Screening crystals of space group C2/m that contain germanium by band gap

Among 11 crystals of space group C2/m that contain germanium, the one with a band gap of 1.075 eV, within 0.200 eV, is sought. The band gap is calculated for one candidate at a time, with HSE06@PBE in GPAW 26.7.0. The crystal structures were relaxed beforehand with r2SCAN. This is a different method. The mean atomic mass is already known for each candidate. It is listed below.

```
candidate  mean atomic mass (u)
SiGe4                      63.7
Al4GeO8                    23.7
Si3GeO8                    23.7
Y2Ge2O7                    39.6
HfGe3O8                    43.7
SiGe3O8                    31.2
Ge4Te3Se                   94.0
MgZnGeO4                   32.3
ZnGe2O3                    43.1
Si3Ge                      39.2
ZrGe3O8                    36.4
```

Among crystals of space group C2/m that contain germanium, a higher mean atomic mass has mostly been found together with a smaller band gap. The choice of candidates is guided by this. For MgZnGeO4, taken first, a band gap of 4.236 eV is found. The result is too high. A higher mean atomic mass is therefore sought. SiGe4 is chosen (63.7 u), and it gives 0.912 eV. The target of 1.075 eV is met by this crystal. The search stops here.